Among 11 crystals of space group P-4m2 that contain fluorine, which one has an elastic constant C13 of 51.7 GPa, to within 2.0 GPa? Each candidate is calculated in turn with PET-MAD-S 1.6, using UPET 0.3.1. The following table gives the formation energy for each candidate, as found in earlier calculations.

| candidate | formation energy (eV/atom) |
|---|---|
| Y3SiGeF | −1.321 |
| Sr2CdSe2F2 | −2.731 |
| ZrHfN2F2 | −2.612 |
| Ca2CdSe2F2 | −2.674 |
| Al3Cu3N2F6 | −1.882 |
| LuNbN2F2 | −2.433 |
| Y3Si2F | −1.240 |
| Ba2CdSe2F2 | −2.733 |
| Y3Ge2F | −1.401 |
| Cu2NF | −0.227 |
| LuSbN2F2 | −1.734 |

For crystals of space group P-4m2 that contain fluorine, previous calculations suggest that the formation energy and the elastic constant C13 tend to rise together. We choose the next candidate on that basis. We start with Y3Ge2F. Its elastic constant C13 is calculated to be 57.5 GPa. This is too high, so the next candidate should have a lower formation energy: LuSbN2F2, with −1.734 eV/atom. It gives 51.1 GPa. This crystal meets the requirement, so no further candidates need to be checked.